Screening films with (100) faces for a target work function

Among 9 films with (100) faces, the search looks for one whose work function comes to 3.80 eV, give or take 0.05 eV, calculating candidates one by one with r2SCAN+SOC in the unnamed plane-wave code. Previous calculations supply the starting point here, namely the mean nearest-neighbour distance of each candidate:

| candidate | crystal structure | film | mean nearest-neighbour distance (Å) |
|---|---|---|---|
| Ta4W(100) | I4/m | 3.6 Å | 2.6658 |
| LaMg2Zn2(100) | I4/mmm | 6.5 Å | 2.7407 |
| Zr2WSi2(100) | P4/mbm | 10.0 Å | 2.5776 |
| Zr2TaGe2(100) | P4/mbm | 6.9 Å | 2.6930 |
| ZnGaCuIr(100) | I-4m2 | 5.7 Å | 2.5512 |
| RuSn2(100) | I4/mcm | 9.5 Å | 2.6702 |
| Ir2SeO3(100) | – | 9 Å, Se at the surface | 2.0170 |
| YCu2Si2(100) | I4/mmm | 5.9 Å | 2.4617 |
| YScSb(100) | P4/nmm | 4.3 Å | 3.0383 |

In earlier calculations on films with (100) faces, a larger mean nearest-neighbour distance has mostly been accompanied by a smaller work function, which gives the search a sensible direction.

For LaMg2Zn2(100), the first crystal tried, the result is 3.30 eV. The value lies below the target. A smaller mean nearest-neighbour distance is needed, and ZnGaCuIr(100), with 2.5512 Å, gives 4.63 eV. Joining the last two results with a straight line points to a mean nearest-neighbour distance of about 2.6695 Å. Among those still untried, RuSn2(100) (2.6702 Å) is nearest, and its result is 4.40 eV. Being too high, the result points towards a larger mean nearest-neighbour distance, so Zr2TaGe2(100) is tried next. Its mean nearest-neighbour distance is 2.6930 Å, and it yields 3.77 eV. That is within the tolerance, so this crystal is the one the search was looking for, found after four runs.